Screening crystals of space group P3m1 that contain nitrogen for a target effective hole mass

For 10 crystals of space group P3m1 that contain nitrogen, the effective hole mass is calculated with PBEsol in Quantum ESPRESSO, candidate by candidate, until one reaches 0.82 mₑ within 0.06 mₑ.

Earlier calculations give the band gap of each candidate, listed below.

```
candidate   band gap (eV)
Sc2Ga3BiN6          0.593
TiZnN2              1.032
ScGaAsN             0.436
YAlGa2N4            1.893
YAl4InN6            1.514
ScAl3N4             3.014
InSiCN              1.548
Y2GaBN4             0.819
Sc2BN3              2.057
Al2B2PN3            0.741
```

In crystals of space group P3m1 that contain nitrogen, the effective hole mass is mostly larger when the band gap is larger, as earlier results show. The search uses this trend to pick candidates.

For Al2B2PN3, the first candidate, the result is 0.38 mₑ.

The result is too low, so the next candidate has a larger band gap: TiZnN2, with 1.032 eV. It gives 0.41 mₑ.

Since the value is below the target, a crystal with a larger band gap is chosen next. This is YAl4InN6, at 1.514 eV, and it gives 0.79 mₑ.

That is within the tolerance, which ends the search with this crystal.